### The density across crystals that contain oxygen and how to hit a target

To find which of 13 crystals that contain oxygen has a density of 5.42 g/cm³ within 0.10 g/cm³, we run r2SCAN calculations in the unnamed plane-wave code, one candidate at a time.

The candidates and their known mean atomic mass are as follows.

| candidate | mean atomic mass (u) |
|---|---|
| KSrZr2O6 (P4/mmm) | 41 |
| SrNiO3 (P6_3/mmc) | 39 |
| ZnSO4 (F-43m) | 27 |
| Ti3VO8 (Immm) | 27 |
| Zr2TeSO2 (P2_1) | 62 |
| Sr2TiNbO6 (I4/m) | 41 |
| ZnCdO2 (P3m1) | 52 |
| ZrTiPb2O6 (R3m) | 65 |
| Ag5SnPbO6 (P312) | 74 |
| Zr3HfO8 (P-4m2) | 48 |
| SbO (Pm-3m) | 69 |
| BaSr3Nb2Al2O12 (I4mm) | 42 |
| Ca2ZrHfO6 (I4/m) | 45 |

Earlier work on crystals that contain oxygen suggests a helpful rule for them: where the mean atomic mass is higher, the density is mostly higher as well. This guides the choice.

1. First up is Zr2TeSO2, which gives 6.02 g/cm³.
2. Too high, so a lower mean atomic mass is called for. The next choice is ZnCdO2, at 52 u, and it yields 6.26 g/cm³.
3. The outcome for ZnCdO2 runs against the rule of thumb, so the mean atomic mass cannot be all that matters. We proceed with the remaining candidates. Since the result is above the target, the next candidate should have a lower mean atomic mass. We pick Ca2ZrHfO6 (45 u), which gives 5.67 g/cm³.
4. The last two results, joined by a straight line, suggest a mean atomic mass of about 42 u. The closest remaining match is BaSr3Nb2Al2O12, with 42 u, giving 5.64 g/cm³.
5. That is too high, so we turn to a crystal with a lower mean atomic mass: SrNiO3, whose mean atomic mass is 39 u. It gives 5.44 g/cm³.

That makes it the crystal the search was after, and it ends after five runs.